This section searches 12 crystals that contain sulfur for a density of 6.1 g/cm³, with a tolerance of 0.2 g/cm³. We compute the density of one candidate after another with PET-MAD-S 1.6 in UPET. We know the mean atomic mass of all candidates in advance, as the table below shows.

\begin{tabular}{lrr}
\hline
candidate & structure & mean atomic mass (u) \\
\hline
TeS2 & P4\_32\_12 & 64 \\
LiLu4CuAg2S8 & Cm & 78 \\
Sn4Se7S & C2 & 88 \\
Hg3Se2S & P-3m1 & 132 \\
PtReTe2S2 & Imm2 & 117 \\
Ge2PbS3 & P-3m1 & 75 \\
Ga2AgAuS4 & I-4 & 72 \\
ZnCd2S3 & P3m1 & 64 \\
ZnSn2Pb3S6 & P4mm & 93 \\
Ga4Te2Se3S & Cm & 80 \\
Sr6CSN2 & P4/mmm & 60 \\
Hg5Te4S & Imm2 & 155 \\
\hline
\end{tabular}

Within crystals that contain sulfur, a crystal with a higher mean atomic mass mostly also has a higher density, according to earlier results. The choice of the next candidate rests on this.

For Ga4Te2Se3S, our first candidate, the calculation yields 4.7 g/cm³.

Since the result falls short of the target, the next candidate has a higher mean atomic mass. We take PtReTe2S2 (117 u) and find 8.1 g/cm³.

Drawing a straight line through the two latest results, we expect the target at a mean atomic mass of roughly 95 u. ZnSn2Pb3S6, with 93 u, lies nearest among the rest. It yields 6.2 g/cm³.

This is the crystal the search looks for, and the search ends after three runs.